Worked example: the pressure at which GaN (wurtzite) reaches a given electronic permittivity

We wish to know the pressure at which the electronic permittivity of GaN (wurtzite) comes to 5.627, give or take 0.010. Calculations with PBEsol, carried out in VASP, will settle the question. We are restricted to the settings 0, 4, 8 and 12 GPa, since runs are possible at these and at no others.

A first calculation at 12 GPa yields 5.555.

With the first run made at a limit of the range and its value too low, settings on only one side are left for consideration. 8 GPa is selected next. The result is 5.634.

The run at 8 GPa, giving 5.634, satisfies the condition, and the search ends after two runs.